Screening films with (100) faces by ionisation energy

Goal: among 17 films with (100) faces, find one with an ionisation energy of 5.953 eV, within 0.100 eV. Ionisation energy is calculated one candidate at a time with PBEsol in SIESTA. All structures were relaxed with PBE before these calculations. For each candidate, band gap is already known from earlier calculations:

| candidate | crystal structure | film | band gap (eV) |
|---|---|---|---|
| MgZn4Te4Se(100) | Imm2 | 4.4 Å | 2.2 |
| Si2Ge2SnC(100) | Imm2 | 3.8 Å | 0.8 |
| Zn4CdSe5(100) | I-4m2 | 6.2 Å | 1.8 |
| MgBe2Pb2S5(100) | C2/m | 12.9 Å | 0.8 |
| KLaHf2O6(100) | Imm2 | 11.7 Å | 3.6 |
| GaInAs2(100) | C2 | 8.4 Å | 1.0 |
| AlGaO3(100) | C2/m | 17.7 Å | 2.9 |
| SiO2(100) | Pna2_1 | 10.3 Å | 2.2 |
| SrCaTi2O6(100) | I-42m | 10.9 Å | 2.6 |
| MgNb2O6(100) | P-42_1m | 9.5 Å | 3.0 |
| ZrO2(100) | Pca2_1 | 5.3 Å | 3.7 |
| TiSiO4(100) | Cmmm | 12.6 Å | 1.3 |
| Li3AgBrCl3(100) | I4mm | 7.8 Å | 2.9 |
| SrSnO3(100) | Pnma | 8.7 Å | 1.2 |
| CaMgH4(100) | P2_1/m | 11.5 Å | 2.4 |
| YInN2(100) | P4/nmm | 3.4 Å | 0.8 |
| Sr2HfSnO6(100) | I4/m | 5.8 Å | 2.9 |

Guide for the selection: in earlier results for films with (100) faces, band gaps and ionisation energies mostly rise together.

Run 1, Si2Ge2SnC(100): 4.858 eV.

This lies below the target. A crystal with a larger band gap is tried next: MgZn4Te4Se(100), at 2.2 eV. The result is 5.486 eV.

Straight-line estimate for band gap: 3.2 eV. Of the remaining crystals, MgNb2O6(100) (3.0 eV) comes closest. Result 7.519 eV.

Linear estimate: band gap near 2.4 eV. CaMgH4(100), at 2.4 eV, is nearest among those left and gives 5.491 eV.

The last two points, joined by a straight line, reach the target at band gap ≈ 2.5 eV. Next SrCaTi2O6(100) (2.6 eV): 6.003 eV.

This crystal is the one the search was looking for.